To find the biaxial strain in the (110) plane that gives TiCu (P4/nmm) a mean nearest-neighbour distance of 2.52 Å within 0.01 Å, I ran a series of PBE calculations with GPAW. I could run the calculations only at the following settings: -3.6, -2.4, -1.2 and 0 %.

The first run, at -1.2 %, gave 2.58 Å. The last result was too high, and because stretching a crystal usually moves its atoms apart, the following run used -2.4 %. It returned 2.55 Å. A straight line through the last two runs reaches the target at about -3.6 %. The nearest available setting is -3.6 %, and it gave 2.52 Å. The target is met at -3.6 %, with 2.52 Å.